The task is to find the pressure that gives HfTa3Si4 (Pmm2) a mean nearest-neighbour distance of 2.6615 Å within 0.0020 Å. Each run is a PBE calculation in GPAW 26.7.0. Calculations can only be done at 0, 5, 7.5 and 10 GPa.

I started at 0 GPa, which gives 2.6754 Å.

So far the value is too high. The next setting follows from the fact that pressure usually brings the atoms closer together, which points to 5 GPa. Its result is 2.6606 Å.

That result is within the tolerance of the target, which ends the search.